The task is to determine the pressure that brings the mean nearest-neighbour distance of Tl3AsSe3 (R3m) to 2.7069 Å ± 0.0020 Å, by calculations with PET-MAD-S 1.6 in UPET. Calculations are available only at 0, 1, 2 and 3 GPa.

At 0 GPa, the starting point, the result is 2.7349 Å.

The value so far is too high. Since pressure usually brings the atoms closer together, the next setting is 1 GPa. It gives 2.7216 Å.

By a linear estimate from the two most recent runs, the target lies at about 2.1 GPa. At 2 GPa, the nearest available setting, the result is 2.7071 Å.

This is within the tolerance, and the search ends.